The question addressed by these PBEsol calculations in the unnamed plane-wave code is at which strain along [001] under uniaxial stress the mean nearest-neighbour distance of PtMo (Pmma) equals 2.725 Å, within a tolerance of 0.001 Å. Runs can be performed at -1, -0.5, 0, +0.5 and +1 %, and at no settings in between.

Starting from -0.5 %, the first result is 2.722 Å. The result falls short of the target, and one run is not enough to tell which way to go. At 0 %, the second run yields 2.718 Å. A linear estimate from the last two results places the target near -0.88 %, so the next run is at -1 %, the closest available setting. It yields 2.726 Å. The result lies within the tolerance, and the search is complete after three runs.